Search for a target transverse speed of sound among crystals of space group P3m1

The transverse speed of sound of 8 crystals of space group P3m1 is calculated one candidate after another with LDA in CP2K, until one is within 0.02 km/s of 2.48 km/s. From earlier calculations, the mean nearest-neighbour distance of each candidate is known. The values are given in the following table.

| candidate | mean nearest-neighbour distance (Å) |
|---|---|
| Zn2CdSe3 | 2.4483 |
| ZnCdSe2 | 2.4718 |
| Zn2CdTe3 | 2.6370 |
| Al2InBiAs2 | 2.5441 |
| Si5Pb | 2.3686 |
| HgZnTe2 | 2.6656 |
| LaYS3 | 2.7417 |
| AlIn2Sb2As | 2.6152 |

The choice was guided by earlier results for crystals of space group P3m1, in which a larger mean nearest-neighbour distance mostly comes with a lower transverse speed of sound.

The first candidate is HgZnTe2, with a transverse speed of sound of 1.62 km/s. The value is under the target. Next is Si5Pb, whose mean nearest-neighbour distance is smaller, at 2.3686 Å. The result is 3.23 km/s. From the last two results, a linear estimate gives roughly 2.5070 Å for the mean nearest-neighbour distance. The candidate left that comes nearest is ZnCdSe2 (2.4718 Å). It gives 1.95 km/s. A straight line through the last two results puts the target at a mean nearest-neighbour distance of about 2.4291 Å. Of the candidates left, Zn2CdSe3 comes nearest, with 2.4483 Å, and it gives 2.09 km/s. Based on the results and the rule used to guide the search, the crystal sought should have a mean nearest-neighbour distance between 2.3686 Å and 2.4483 Å. None of the remaining candidates falls within these limits, so the search was stopped. The nearest value came from Zn2CdSe3 (2.09 km/s).